## Search for the pressure that gives KSc2CuO4 (C2/m) a target band gap

At which pressure does KSc2CuO4 (C2/m) have a band gap of 2.726 eV? A deviation of up to 0.004 eV is accepted. The search uses rVV10 calculations run in Quantum ESPRESSO 7.5. Each crystal structure was first relaxed with PBEsol. The present values were calculated afterwards. Calculations can be performed at 0, 2, 4 and 8 GPa and at no other setting.

The search starts at 0 GPa. The result is 2.646 eV.

Step one took the extreme setting. The value came out too low. This leaves settings on a single side. 2 GPa is chosen next. The result is 2.687 eV.

By a straight line through the last two points, the target lies near 3.9 GPa. 4 GPa is the nearest setting available. It yields 2.709 eV.

The result moved toward the target but did not reach it. So the search continues to 8 GPa. It gives 2.727 eV.

The tolerance is met. The search concludes with four runs in total.